## Determination of the pressure at which Sn2AsBr (Amm2) attains a specified change in volume per atom

Calculations with rVV10, carried out in Quantum ESPRESSO, were used to determine the pressure at which the change in volume per atom of Sn2AsBr (Amm2) equals -4.48 % within 0.20 %. Results exist for the settings 0.5, 1, 1.5 and 2 GPa only. Intermediate settings were not computed.

The run at 2 GPa, the first of the series, gives -5.77 %.

A value that is too low at the outermost setting leaves only one direction open. This was the outcome of the first run, and the search continued with 1.5 GPa, which gave -4.46 %.

The target is reached at 1.5 GPa, where the result is -4.46 %, after two runs.

For reference, interpolation between the runs gives about 1.508 GPa for exactly -4.48 %.